Among 11 films that contain calcium, the aim is an ionisation energy of 5.619 eV (tolerance 0.100 eV). Candidates are calculated one by one using PBEsol in the unnamed code.

Previous calculations provide the following values of band gap for the candidates:

```
candidate	crystal structure	film	band gap (eV)
CaCdGeP2(11-20)	P6_3mc	4.0 Å	0.6
CaMg2Sb2(10-11)	P-3m1	10.6 Å	0.9
CaCu2S2(11-20)	P-3m1	3.8 Å	1.5
SrCaSbI(110)	P4/mmm	16.5 Å	0.2
SrCa2F6(10-10)	P-3m1	10.2 Å	5.9
SrCaTe2(110)	P4/mmm	16.2 Å	1.6
SrCaTi2O6(100)	I-42m	5.4 Å	3.3
Ca4Bi2O(100)	I4/mmm	9.4 Å	0.2
Sr2Ca2Bi2O(100)	Imm2	9.6 Å	0.3
SrCaCd4Sb4(010)	C2/m	4.7 Å	1.3
SrCaCu2P2(11-20)	P-3m1	6.0 Å	0.4
```

For films that contain calcium, a higher ionisation energy has mostly been found together with a larger band gap, and the selection relies on this.

We start with SrCa2F6(10-10), which gives 7.256 eV. The result exceeds the target. We turn to SrCaTi2O6(100), whose band gap is smaller at 3.3 eV, and obtain 5.671 eV. This crystal meets the target of 5.619 eV within the tolerance, so the search stops here.